The task is to locate the strain along a shortest lattice vector under uniaxial stress for which the electron affinity of MnNiP2S6 (single layer) equals 5.081 eV, with a tolerance of 0.004 eV. All runs use PBE in GPAW 26.7.0. Because the runs were restricted to -2, -1, 0, +1 and +2 %, intermediate settings are not considered here.

For the first run, at +1 %, the value obtained is 5.122 eV. This is above the target, and a single run does not show in which direction to move, so a second run is made at 0 %. It gives 5.091 eV.

The direction of the last step was correct, but the target was not reached. Continuing to -2 % gives 5.069 eV. A linear estimate based on the last two results gives about -0.9 %. At -1 %, the nearest available setting, the value is 5.080 eV. This meets the target: at -1 % the value is 5.080 eV, close enough to 5.081 eV, after four runs in total.